I looked for the pressure at which Ta3VO10 (Pm) has a density of 7.950 g/cm³, allowing 0.020 g/cm³ either way, using PBEsol in VASP. The calculations can only be carried out at 0, 2, 4, 6 and 8 GPa, so the answer is limited to these settings.

I began at 0 GPa, which gave 7.617 g/cm³. It is known that pressure raises the density. As the value was too low, the next run used 2 GPa, and the result was 7.717 g/cm³. A linear estimate from the last two runs places the target at about 6.7 GPa. I ran the nearest available setting, 6 GPa, and obtained 7.877 g/cm³. Drawing a straight line through the last two results, one arrives at about 7.8 GPa. The closest setting available is 8 GPa, and it gave 7.950 g/cm³. With this result the target is met within the tolerance, after four runs.